### Which strain along [0001] under uniaxial stress gives Co2NiCu2 (P3m1) the wanted volume per atom

At what strain along [0001] under uniaxial stress does the volume per atom of Co2NiCu2 (P3m1) come to 10.84 Å³ within 0.01 Å³? I determined this with PBEsol calculations in VASP. The available runs cover -1.5, -0.75, 0, +0.75 and +1.5 % and nothing in between.

I start at 0 % and get 10.75 Å³.

At this point the value was too low, and it is known that stretching a crystal usually gives it more volume. Following that, I tried +0.75 %, which gave 10.79 Å³.

A straight line through the last two runs reaches the target at about +1.69 %. The nearest setting available is +1.5 %, which gives 10.84 Å³.

This result meets the target within the tolerance, and three runs were enough.